For GaIn3O6 (R3), the task is to find the share of In replaced by Al at which the volume per atom equals 10.1 Å³ to within 0.2 Å³. The runs below are SevenNet-l3i5 calculations done in SevenNet. Calculations are available at 0, 33.3, 66.7 and 100 % and at no other settings.

A first calculation at 100 % yields 9.1 Å³. The first run was made at an extreme setting, and the result was below the target. This leaves settings on one side only. We therefore try 33.3 % next and obtain 11.3 Å³. Following a straight line through the last two points, the target should lie near 70 %. So the next run is at 66.7 %, the closest setting, and gives 10.0 Å³. Since this is close enough to 10.1 Å³, the search is complete.